### Selection from crystals of space group P4/mmm that contain platinum by density

Among 13 crystals of space group P4/mmm that contain platinum, one with a density of 14.8 g/cm³, within 0.2 g/cm³, was to be found. Candidates were calculated one at a time with PBE in SIESTA.

For each candidate, the mean atomic mass, which was known beforehand, is given in the following table.

| candidate | mean atomic mass (u) |
|---|---|
| Ti2AuPt | 121.95 |
| Fe3Ni2Pt | 80.00 |
| MnNi6Pt | 75.27 |
| Ti2CuPt | 88.59 |
| FeNiPt2 | 126.17 |
| InCuPt2 | 142.13 |
| MnPt | 125.01 |
| Ti2AgPt | 99.67 |
| GaPt6Pb | 180.93 |
| Cu2AgPt | 107.51 |
| Al2Pt | 83.01 |
| CoPt | 127.01 |
| ZnPt | 130.23 |

For crystals of space group P4/mmm that contain platinum, a higher mean atomic mass has been found in earlier results to go mostly with a higher density. The choice was guided by this.

1. A value of 10.8 g/cm³ was obtained for Fe3Ni2Pt, the first candidate.
2. Too low a result was obtained, and the next candidate, Ti2AuPt, was picked for its higher mean atomic mass of 121.95 u. Its result is 12.5 g/cm³.
3. A linear estimate from the last two results places the target at a mean atomic mass of about 178.71 u. The nearest remaining candidate is GaPt6Pb, at 180.93 u, which gave 18.0 g/cm³.
4. From a straight line through the last two results, a mean atomic mass of about 146.61 u would be needed. InCuPt2, with 142.13 u, is the closest of those left and gave 14.7 g/cm³.

The target is met by InCuPt2, which gave 14.7 g/cm³. The search took four runs.